We look for the biaxial strain in the (0001) plane that brings the volume per atom of Ge3Sn (P-3m1) to 25.401 Å³, within 0.070 Å³, using PBEsol calculations in GPAW 26.7.0. We can compute the crystal only at -1.6, -0.8, 0, +0.8 and +1.6 %.

The first run, at −1.6 %, gives 25.036 Å³. The current value is too low. It is known that stretching a crystal usually gives it more volume, so the search shifts to −0.8 % and finds 25.363 Å³. This one is within the tolerance, and the search finishes.